**Thickness of a film with (10-10) faces as a control on the surface energy of Pd (hcp)**

We ask at which thickness of a film with (10-10) faces the surface energy of Pd (hcp) reaches 1.241 J/m², within 0.010 J/m², and answer this with MEAM calculations in LAMMPS. Calculations are available only at the following settings: 4.7, 9.4, 14.1 and 18.8 Å.

At 18.8 Å, the initial run returns 1.444 J/m². A value that is too high at the very end of the range leaves only one direction open. The search accordingly moves to 9.4 Å, where the result is 1.404 J/m². The value approached the target but did not reach it. Moving on to 4.7 Å, the result is 1.238 J/m². The value falls within the tolerance, and the search stops here, having used three runs.